I searched for the biaxial strain in the (001) plane that gives Ge2CO2 (I-4m2) a volume per atom of 12.109 Å³, accepting a deviation of 0.008 Å³. All runs used PBE+D3(BJ) with VASP 6.6.1. Please keep in mind that only -2.4, -1.6, -0.8 and 0 % can be computed. Intermediate settings are not accessible.

At −2.4 %, the calculation gives 11.991 Å³. At this point the result is too low. It is known that stretching a crystal usually gives it more volume, so the search moves to −1.6 %. This gives 12.050 Å³. Drawing a straight line through the two most recent points puts the target near −0.80 %, so the next run is at −0.8 %, the closest setting available, and it yields 12.111 Å³. This meets the target within the tolerance. The search is complete after three runs.